Which of 11 films with (0001) faces has a surface energy of 1.4 J/m², within 0.1 J/m²? To find out, we calculate the surface energy with MEAM in LAMMPS, one candidate at a time. From previous calculations, the candidates have these values of mean nearest-neighbour distance:

\begin{tabular}{lrrr}
\hline
candidate & crystal structure & film & mean nearest-neighbour distance (Å) \\
\hline
Al(0001) & hcp & 11.7 Å & 2.833 \\
Ir(0001) & hcp & 6.7 Å & 2.711 \\
CoCu2(0001) & P-3m1 & 12.7 Å & 2.523 \\
MnFe2Ni9(0001) & P-3m1 & 18.2 Å & 2.487 \\
Co(0001) & P6\_3/mmc & 6.0 Å & 2.457 \\
Ag(0001) & R-3m & 4.7 Å & 2.798 \\
Li(0001) & hcp & 10.0 Å & 3.016 \\
Pd(0001) & hcp & 4.6 Å & 2.726 \\
MnFe2(0001) & CdI2 type & 9.7 Å & 2.421 \\
Fe4CoNi2(0001) & R-3m & 5.7 Å & 2.381 \\
TiNi3(0001) & P6\_3/mmc & 6.2 Å & 2.496 \\
\hline
\end{tabular}

Previous results give us a rule of thumb for films with (0001) faces. When their mean nearest-neighbour distance is larger, their surface energy is mostly lower, and this guides the choice. Our first calculation, for Fe4CoNi2(0001), gives 2.3 J/m². That is too high, so the next pick has a larger mean nearest-neighbour distance: Ir(0001), at 2.711 Å. It gives 2.8 J/m². Ir(0001) breaks the rule of thumb. Its result lies further from the target, which shows that the mean nearest-neighbour distance alone does not decide the outcome. Since the result lies above the target, the next candidate should have a larger mean nearest-neighbour distance. The choice is Li(0001) (3.016 Å), giving 0.4 J/m². The last two results, joined by a straight line, reach the target at a mean nearest-neighbour distance of about 2.889 Å. Among the remaining crystals, Al(0001) is nearest with 2.833 Å, giving 0.5 J/m². That is too low, so the next pick has a smaller mean nearest-neighbour distance: Pd(0001), at 2.726 Å. It gives 1.4 J/m². This is the crystal we were looking for.